For Li2S (antifluorite), a band gap of 3.143 eV is wanted, within 0.005 eV. The shear strain between [110] and [001] that gives it is found from PBEsol calculations in VASP 6.6.1. Runs are possible only at 0, +1.5, +3 and +4.5 %.

The starting point is 0 %. There, 3.203 eV is found. Too high a value was returned by the first run. That run had been made at an extreme setting. For this reason the remaining candidates all lie on one side, and +1.5 % is taken next. The result is 3.173 eV. The last two runs are joined by a straight line. It meets the target at about +3.0 %. At +3 %, the nearest setting, 3.140 eV is found. The result is close enough to 3.143 eV, and the search is complete.